### Tuning the ionisation energy of Li3Sb (Fm-3m) by thickness of a film with (110) faces

The aim is to find the thickness of a film with (110) faces at which Li3Sb (Fm-3m) has an ionisation energy of 3.890 eV, within 0.010 eV. Method: PBE in GPAW 26.7.0. Runs are possible only at the following settings: 4.6, 9.3, 13.9 and 18.5 Å.

Starting at 4.6 Å gives 3.476 eV. Starting at the extreme setting left a value that is too low. Every remaining setting lies on one side. The next run uses 13.9 Å and gives 3.866 eV.

The last step moved toward the target but fell short. A run further on, at 18.5 Å, gives 3.890 eV. That result is close enough to 3.890 eV. The search stops after three runs.